Target: a work function of 4.53 eV, within 0.04 eV. Candidates: 11 films that contain titanium. Method: PBEsol in Quantum ESPRESSO, one calculation per candidate.

For every candidate, earlier calculations provide the mean nearest-neighbour distance, listed below.

```
candidate           crystal structure                    film  mean nearest-neighbour distance (Å)
HfTiN(010)                       Cmmm                   3.7 Å                                2.084
TiAg(110)                      P4/nmm                   6.1 Å                                2.768
TiNbN2(11-20)                   P-6m2                   4.4 Å                                2.026
HfTiC(010)                       Cmmm                   3.8 Å                                2.140
TiWSi2Ge2(110)                   F222                   4.1 Å                                2.469
TiNb3Al2Ru6(10-10)              P-3m1                   3.8 Å                                2.462
TiZn2Pd(110)                   P4/mmm                   6.4 Å                                2.577
TiPdSi2(010)                   Pmc2_1                  14.3 Å                                2.426
TiIrSi2(010)                   P2_1/m                   4.0 Å                                2.484
TiTaW2(010)                         –  9 Å, Ti at the surface                                2.680
TiCuO2(11-20)                    R-3m                   8.7 Å                                1.886
```

Earlier results for films that contain titanium show that those with a larger mean nearest-neighbour distance mostly have a larger work function, which helps guide the choice.

1. The search opens with TiCuO2(11-20), and the result is 3.32 eV.
2. Too low, so the next pick has a larger mean nearest-neighbour distance. That is TiZn2Pd(110), at 2.577 Å, and it comes out at 4.51 eV.

That is a match, which ends the search after two runs.